# Tuning the mean nearest-neighbour distance of SiC (zinc blende) by share of Si replaced by Ti

At what share of Si replaced by Ti does the mean nearest-neighbour distance of SiC (zinc blende) reach 1.91 Å, within 0.01 Å? To be settled by PBEsol calculations in VASP 6.6.1. Possible settings for the runs: 0, 25, 50, 75 and 100 % only.

At 100 % the result is 2.03 Å. An end setting was used first and its value is too high. Only one side is left to search, and 75 % comes next, with 1.96 Å. Drawing a straight line through the last two points puts the target near 57 %. The closest setting on offer is 50 %. Result: 1.94 Å. Not there yet, though the trend is right. The run at 0 % gives 1.89 Å. From a linear estimate the target lies at about 20 %. The run at 25 %, as near as is available, gives 1.91 Å. That meets the target of 1.91 Å within tolerance. No further runs needed.